Our goal is a crystal with an effective electron mass of 0.419 mₑ, allowing 0.030 mₑ either way. There are 12 crystals that contain aluminium to choose from, and each calculation, done with PBE in the unnamed plane-wave code, covers one of them. Earlier calculations give the band gap for each candidate, as listed here.

```
candidate       structure  band gap (eV)
GaAlSb2            Pmn2_1            0.5
Sc2Al2InN5             Cm            1.7
LaYAl2O6             Imm2            4.2
LuSc3Al2Ga2O12         R3            4.3
ScAlBi2O6              R3            1.9
ScAl2GaIn2N6           Cm            1.4
Al3GaIn4S12            R3            0.9
TaAlPb2O6           Fm-3m            2.7
Sc2AlGa3N6             Cm            1.9
NaLiAl2O4          C222_1            4.1
CrAlCdS4             Imma            1.1
La2LuAl3O9          P-3m1            3.3
```

To choose the next candidate, we use a trend from earlier results for crystals that contain aluminium: where the band gap is larger, the effective electron mass is mostly larger too.

As a first try we take GaAlSb2. The calculated effective electron mass is 0.031 mₑ. Being below the target, the result points to a larger band gap. For ScAlBi2O6 (band gap 1.9 eV), the calculation gave 1.085 mₑ. From the last two results, a straight line points to a band gap of about 1.0 eV. Among those left, Al3GaIn4S12 is closest with 0.9 eV. The calculation gives 0.115 mₑ. The last two results define a straight line that meets the target at a band gap of around 1.2 eV. The nearest remaining crystal is CrAlCdS4 (1.1 eV), which gives 0.406 mₑ. So this crystal is the one we were looking for.